We ask at which pressure the lattice parameter b of Si5Sn (Imm2) reaches 11.820 Å, within 0.004 Å, and answer this with PBEsol calculations in GPAW. Calculations are available only at the following settings: 0, 0.5, 1 and 1.5 GPa.

The search opens with a run at 0 GPa, which gives 11.892 Å. The current value is too high, and the physics offers a clear guide here: pressure usually shortens the lattice parameters. Following this, the search turns to 1 GPa, where the value is 11.845 Å. A linear estimate from the last two results places the target near 1.53 GPa. We therefore run at 1.5 GPa, the closest available setting, and obtain 11.822 Å. The value falls within the tolerance, and the search stops here, having used three runs.